**Elastic constant C12 across crystals of space group R-3m that contain oxygen**

The aim is an elastic constant C12 of 41 GPa, within 3 GPa, among 9 crystals of space group R-3m that contain oxygen. Each candidate gets its own PET-OMat-S+D3(BJ) calculation in UPET.

Mean nearest-neighbour distances for each candidate, from earlier calculations:

```
candidate    mean nearest-neighbour distance (Å)
Mg3ZnO4                                   2.1094
ScInCu2O4                                 1.9127
TaVO4                                     2.0795
BaNb2P2O11                                1.7416
GaInCu2O4                                 1.9099
BaTa2Nb2O11                               1.9369
NiO2                                      1.8671
LuTaO4                                    2.0985
AlInCu2O4                                 1.9038
```

Earlier results for crystals of space group R-3m that contain oxygen show that those with a larger mean nearest-neighbour distance mostly have a higher elastic constant C12. This guides the choice among the candidates.

First candidate: ScInCu2O4, with an elastic constant C12 of 71 GPa. Too high. Next is NiO2, which has a smaller mean nearest-neighbour distance (1.8671 Å), giving 42 GPa. Close enough to 41 GPa. This crystal is the one, found after two runs.